At which share of O replaced by S does the density of TiO2 (rutile) come to 3.54 g/cm³, within 0.05 g/cm³? We answer this with PBEsol runs in SIESTA 5.4.2. The only settings we can calculate are 0, 25, 50, 75 and 100 %.

Starting point 25 %. Result: 4.01 g/cm³. Above target, direction unknown. Second run at 75 %: 3.54 g/cm³. This is within the tolerance, so the search stops here.